### The pressure required for a target band gap in KF (rock salt)

A series of WC calculations with ABINIT 10.8.3 was used to identify the pressure at which the band gap of KF (rock salt) comes to 6.6 eV, within 0.1 eV. Calculations are available only at the following settings: 0, 3, 6 and 9 GPa.

An initial calculation at 0 GPa yields 6.2 eV. The first run used the extreme setting and returned a value that was too low. This left settings on a single side of it, of which 3 GPa was tried next. The result was 6.6 eV. This agrees with the target of 6.6 eV within the tolerance, and the search ends after two runs.